Progress on matching a set volume per atom among crystals of three elements

We have been working through 15 crystals of three elements to find one with a volume per atom of 16.38 Å³, within 1.00 Å³, by calculating the volume per atom of each candidate in turn with PBE in VASP.

For each candidate we already had the mean atomic mass, as shown in the following table.

| candidate | mean atomic mass (u) |
|---|---|
| La2Mn3Al9 (Cmcm) | 49.0 |
| Al2GaP3 (Cmcm) | 36.1 |
| Ti3WSi4 (Pm) | 55.0 |
| MgFeO3 (R-3) | 25.6 |
| Hf2Ni3Si4 (Cmce) | 71.7 |
| YNbO4 (I4_1/a) | 41.0 |
| NbVCo (Amm2) | 67.6 |
| Cs2Ba3Sr3 (R3m) | 117.6 |
| Sm4CdFe (F-43m) | 128.3 |
| FeW2B2 (P4/mbm) | 89.0 |
| Ba4Sb2O (I4/mmm) | 115.5 |
| Na3SbS4 (P-42_1c) | 39.9 |
| TaVSi2 (R-3m) | 72.0 |
| Mg3HgO4 (Cmmm) | 42.2 |
| MnFeO2 (I4_1/amd) | 35.7 |

Within crystals of three elements, earlier results show the mean atomic mass and the volume per atom rising together for the most part, with a higher mean atomic mass mostly meaning a larger volume per atom, and this informed the order of the search.

A first calculation, for Ti3WSi4, yielded a volume per atom of 14.65 Å³. Since the value lay below the target, the next candidate was NbVCo, which has a higher mean atomic mass of 67.6 u, and its calculation returned 13.96 Å³. The value for NbVCo went the wrong way, contrary to the rule we had assumed, so other influences besides the mean atomic mass must play a part. We kept searching. As that fell short of the target, TaVSi2 followed, a crystal with a higher mean atomic mass (72.0 u), and it gave 15.81 Å³. That matches the target of 16.38 Å³, and the search was complete.